# Locating the wanted effective electron mass among crystals that contain cadmium

Which of 13 crystals that contain cadmium has an effective electron mass of 0.146 mₑ, within 0.010 mₑ? Candidates are calculated one at a time with r2SCAN in the unnamed code. The band gap of every candidate is known from earlier calculations and is listed below.

```
candidate      structure  band gap (eV)
Zn2CdO3             P3m1           0.39
GaCd2AgSe2S2        Fmm2           1.18
ZrCdO3               R-3           3.76
Lu2CdSiO6            R-3           3.81
CdHg2S3           Cmc2_1           0.43
ZnCd3Se4           P-43m           1.18
Ca3Zn2CdSe3S3       P31m           2.05
Cd2HgSeS2             Cm           0.71
ZnCdSn2As2P2          P1           0.53
GaCdCuS3              Cc           0.69
CdSiO3              Imm2           2.27
Mg2ZnCd2HgTe6         P1           1.37
MnCd3Te4            Pmm2           1.46
```

The choice is guided by earlier results for crystals that contain cadmium: a larger band gap there mostly comes with a larger effective electron mass. The search starts with Cd2HgSeS2, whose effective electron mass comes out as 0.083 mₑ. The result lies below the target, so the search moves to a larger band gap. ZnCd3Se4, at 1.18 eV, gives 0.101 mₑ. Linear estimate: band gap of about 2.35 eV. Nearest remaining candidate: CdSiO3 (2.27 eV), giving 0.315 mₑ. A straight line through the last two results puts the target at a band gap of about 1.41 eV. Of the remaining candidates, Mg2ZnCd2HgTe6 comes nearest (1.37 eV) and gives 0.123 mₑ. The last two results give a linear estimate of about 1.48 eV for the band gap, so MnCd3Te4, at 1.46 eV, is next. It gives 0.147 mₑ. With this crystal the target 0.146 mₑ is met, and the search ends after five runs.